### Which of the crystals that contain aluminium has the wanted minimum direct gap

Task: among 10 crystals that contain aluminium, identify one whose minimum direct gap is 1.02 eV to within 0.20 eV. The minimum direct gap is obtained with G0W0@PBEsol calculations in VASP 6.6.1, one crystal at a time. All structures were first relaxed using PBE.

The candidates are listed below with their mean atomic mass, which is known beforehand.

| candidate | structure | mean atomic mass (u) |
|---|---|---|
| AlGaInP3 | P3m1 | 50.7 |
| Al2GaSb2As | Pm | 73.7 |
| Al3BN4 | Pmm2 | 18.5 |
| AlB5N6 | R3 | 13.8 |
| AlBN2 | P3m1 | 16.5 |
| LaAlO3 | cubic perovskite | 42.8 |
| Sc3AlN4 | P-6m2 | 27.2 |
| Al3As2P | I-4m2 | 43.6 |
| AlGa2As3 | Imm2 | 65.2 |
| AlGaO3 | Cm | 28.9 |

Earlier results suggest that, for crystals that contain aluminium, a higher mean atomic mass usually comes with a smaller minimum direct gap, so we choose accordingly.

The calculation for Sc3AlN4, taken first, gives 2.92 eV.

Since the value exceeds the target, we choose a higher mean atomic mass: LaAlO3 (42.8 u), which gives 5.03 eV.

Contrary to the rule of thumb, LaAlO3 took the result further from the target. The mean atomic mass alone does not decide the matter, and we go on. Since the value exceeds the target, we choose a higher mean atomic mass: Al2GaSb2As (73.7 u), which gives 1.02 eV.

We have found the crystal matching 1.02 eV, after three runs.